We search 10 crystals that contain tin for a formation energy of -0.29 eV/atom, within 0.05 eV/atom. Each candidate is calculated in turn with rVV10 in the unnamed plane-wave code. For each candidate, the mean nearest-neighbour distance from earlier calculations is shown in the table.

| candidate | structure | mean nearest-neighbour distance (Å) |
|---|---|---|
| Sn4TeS7 | P3m1 | 2.6591 |
| Mg3Sn5O8 | P4mm | 2.0912 |
| Hf2Sn2SeS7 | P3m1 | 2.6092 |
| SnSe2 | CdI2 type | 2.7847 |
| Mg2ZnSn5O8 | Pmm2 | 2.0938 |
| ZrSn3Se8 | P2/m | 2.7572 |
| MgZn2Sn5O8 | Pmm2 | 2.0997 |
| Si3Ge2Sn3C4 | P3m1 | 2.0949 |
| VSnS4 | P-3m1 | 2.5084 |
| Zr2Sn2SeS7 | P3m1 | 2.6196 |

The choice is guided by earlier results for crystals that contain tin. In these, the formation energy is mostly higher where the mean nearest-neighbour distance is larger.

Hf2Sn2SeS7 is calculated first. The formation energy is -1.06 eV/atom.

Too low. Next is SnSe2, whose mean nearest-neighbour distance is larger at 2.7847 Å. The result is -0.30 eV/atom.

This crystal is the one that was looked for.